Question: which shear strain between [110] and [001] brings the mean nearest-neighbour distance of CdSiAs2 (I-42d) to 2.4315 Å, within 0.0007 Å? We use r2SCAN calculations in the unnamed code to find out. Only the settings 0, +1.5, +3 and +4.5 % can be used for the runs.

We start at 0 %. The result is 2.4363 Å. The first run used the setting at one end of the range, and its value is too high. Only settings on one side are left. The next run uses +3 %. It gives 2.4295 Å. A straight line through the last two runs reaches the target at about +2.1 %. The nearest available setting is +1.5 %. It gives 2.4328 Å. The search ends without a match. The results for +1.5 % and +3 % enclose 2.4315 Å, but both miss the tolerance. We report +1.5 %, which gives 2.4328 Å. A straight line between the two points gives roughly +2.1 %.